For MgO (wurtzite), the biaxial strain in the (10-10) plane is varied until the calculated minimum direct gap equals 5.017 eV within 0.003 eV. All runs use HSE06@PBE in GPAW 26.7.0. All structures had first been relaxed using PBE, and these calculations start from the relaxed geometries. Calculations are available only at the settings -2, -1, 0, +1 and +2 %.

A first calculation at 0 % gives a value of 4.991 eV. The value is below the target, and one result alone does not indicate the direction to go. A second run at −2 % gives 5.023 eV. The runs at −2 % and 0 % enclose the target, so −1 %, which lies between them, is tried next and gives 5.007 eV. Although the target of 5.017 eV lies between the results for −2 % and −1 %, which are adjacent settings, neither result is within the tolerance. Of the two, −2 % comes closest, giving 5.023 eV. Interpolating linearly between them, the target would be reached at about −1.6 %.

The following table summarizes every run in the order in which it was performed.

| strain (%) | minimum direct gap (eV) |
|---|---|
| 0 | 4.991 |
| −2 | 5.023 |
| −1 | 5.007 |